Runs in tblite 0.8.0 with GFN1-xTB are used to find the strain along [010] under uniaxial stress at which the volume per atom of W3MoSe4S4 (Pm) comes to 17.821 Å³, to within 0.020 Å³. No setting other than -1.5, -0.75, 0, +0.75 and +1.5 % can be run.

A first run is made at +0.75 %. It gives 18.107 Å³.

0 % is tried next because the value so far is too high and stretching a crystal usually gives it more volume. The result is 18.011 Å³.

The last two runs, joined by a straight line, point to about -1.48 %. The run is made at -1.5 %, the nearest setting, and gives 17.810 Å³.

This is close enough, and the search ends.